Search over biaxial strain in the (010) plane for the strain normal to the plane of Ca3In2As4 (Pnnm)

The aim was a strain normal to the plane of -0.92 % for Ca3In2As4 (Pnnm), with a tolerance of 0.20 %, reached by varying the biaxial strain in the (010) plane. All runs were done in VASP 6.6.1 at the PBEsol level. Runs were available for -3, -1.5, +1.5 and +3 %, and only for these.

Starting at +3 %, the calculation returned -1.86 %. It is known that a crystal that is stretched in a plane usually gets thinner across it. With the value too low, +1.5 % was chosen next and gave -0.91 %. With this the target of -0.92 % was met within the tolerance, and the search stopped. Interpolation between the runs put exactly -0.92 % at about +1.52 %.